### Targeting a prescribed Fermi velocity of TiTaMo2 (Imm2) via the biaxial strain in the (100) plane

For TiTaMo2 (Imm2), the biaxial strain in the (100) plane required for a Fermi velocity of 4.41 ×10⁵ m/s within 0.01 ×10⁵ m/s is located by successive PBEsol runs in CP2K. Calculations are available only at the following settings: 0, +1, +2 and +3 %.

At 0 %, the initial calculation yields 4.37 ×10⁵ m/s.

An extreme setting was tried first. Its result was too low, which leaves only the settings on one side of it. Of these, +2 % is run next and gives 4.48 ×10⁵ m/s.

A linear fit to the two most recent results places the target near +0.7 %. At +1 %, the nearest setting available, the result is 4.41 ×10⁵ m/s.

With this result inside the tolerance, the search concludes after three runs.